**Dependence of the density of Ca3Hg2 (P4/mbm) on biaxial strain in the (110) plane**

At which biaxial strain in the (110) plane does the density of Ca3Hg2 (P4/mbm) reach 5.57 g/cm³, within 0.01 g/cm³? CHGNet 0.3.0 calculations in the chgnet package are used to find out. Runs are available only at -0.75, 0, +0.75 and +1.5 %.

At 0 %, the starting point, the result is 5.61 g/cm³. The last result is too high. Given that stretching a crystal usually lowers its density, the search continues with +1.5 %. The result there is 5.53 g/cm³. A straight line through the last two runs reaches the target at about +0.75 %. The nearest available setting, +0.75 %, gives 5.57 g/cm³. The value falls inside the tolerance, and the search ends here.